This entry tracks a search for the biaxial strain in the (001) plane that brings the band gap of NaLuO2 (I4_1/amd) to 3.958 eV, within 0.010 eV, using optB88-vdW calculations in SIESTA. Bear in mind that we can only look at 0, +0.75, +1.5 and +2.25 %, since those are the settings for which runs can be done here.

The first run, at 0 %, gives 3.982 eV.

The first run sat at one end of the available settings and its value came out too high. That leaves only the settings on one side, so the next run uses +1.5 %, which gives 3.870 eV.

The target lies between the results at 0 % and +1.5 %, so the next run is at +0.75 %, between the two. It gives 3.932 eV.

No setting reaches the target within the tolerance. The target of 3.958 eV lies between the results for 0 % and +0.75 %, which are neighbours, but neither is close enough. The nearer one is 0 %, with 3.982 eV. A straight line between the two results would hit the target at about +0.36 %.